Out of 9 crystals of space group Pmm2, I wanted one whose density of states near the Fermi level came to 1.130 states/eV per atom within 0.030 states/eV per atom. I ran optB88-vdW calculations in SIESTA, one candidate after another. I used structures that had been relaxed beforehand with PBEsol. The table below gives the known mean atomic mass of each candidate.

| candidate | mean atomic mass (u) |
|---|---|
| Co2NiAg | 71.1 |
| NiPd2Pt | 116.7 |
| NiPd2Rh | 93.6 |
| Fe2CoNi4Pt | 75.1 |
| Fe2Ni4PtIr | 91.7 |
| TiCo2Ag | 68.4 |
| MnNiPd2 | 81.6 |
| Co2AgIr | 104.5 |
| Fe2Ni4PdPt | 81.0 |

I relied on a trend seen in earlier results for crystals of space group Pmm2: a higher mean atomic mass mostly came with a higher density of states near the Fermi level.

The first candidate was Fe2Ni4PdPt, and its density of states near the Fermi level came out as 0.788 states/eV per atom.

That was too low, so I took a crystal with a higher mean atomic mass next: NiPd2Rh, with a mean atomic mass of 93.6 u. It gave 1.672 states/eV per atom.

A linear estimate from the previous two results put the target at a mean atomic mass near 85.9 u. Next was MnNiPd2, whose mean atomic mass of 81.6 u was the closest left, and it came out at 1.143 states/eV per atom.

Since that was close enough to 1.130 states/eV per atom, this crystal was the one sought.